## Finding the pressure that gives Ba2LaRuO6 (P-1) the wanted lattice parameter b

At which pressure does the lattice parameter b of Ba2LaRuO6 (P-1) reach 5.9211 Å, within 0.0100 Å? I ran r2SCAN calculations in VASP to find out. The settings we could run are 0, 4, 8 and 16 GPa. Nothing in between was computed.

Run 1 at 0 GPa comes out at 6.0256 Å. Pressure usually shortens the lattice parameters. Given that the value is too high, 4 GPa is the sensible next setting, and it gives 5.9687 Å.

Drawing a straight line through the last two results puts the target near 7.3 GPa. I ran the nearest setting, 8 GPa, and got 5.9160 Å. Close enough to the target of 5.9211 Å. Done after three runs.